Using CHGNet 0.3.0 in the chgnet package, we calculate the density of 11 crystals that contain rhodium one at a time until one reaches 9.71 g/cm³, within 0.20 g/cm³. The following table gives the mean atomic mass, already available for all candidates.

| candidate | mean atomic mass (u) |
|---|---|
| LiIn2Rh (Heusler) | 85 |
| MnRh2Ge (Heusler) | 83 |
| LiAl2Rh (Heusler) | 41 |
| InRh (CsCl type) | 109 |
| Fe3RhN (Pm-3m) | 57 |
| CuRh2O4 (spinel) | 48 |
| Pt2Rh (CdI2 type) | 164 |
| HfRh3B (Pm-3m) | 100 |
| RhRu7 (Amm2) | 101 |
| LiGa2Rh (Heusler) | 62 |
| LaRh3B (Pm-3m) | 92 |

Earlier results give a useful pointer here: among crystals that contain rhodium, those with a higher mean atomic mass tend, in most cases, to have a higher density as well. For LiIn2Rh, the first candidate, the calculated density is 8.07 g/cm³. As the value is too low, the next candidate should have a higher mean atomic mass. For RhRu7, with 101 u, the calculation gives 12.03 g/cm³. Drawing a straight line through the two most recent results, the target corresponds to a mean atomic mass of roughly 92 u. Of the candidates left, LaRh3B (92 u) is nearest, and its result is 9.64 g/cm³. That crystal meets the target within the tolerance, so the search concludes here, having taken three runs.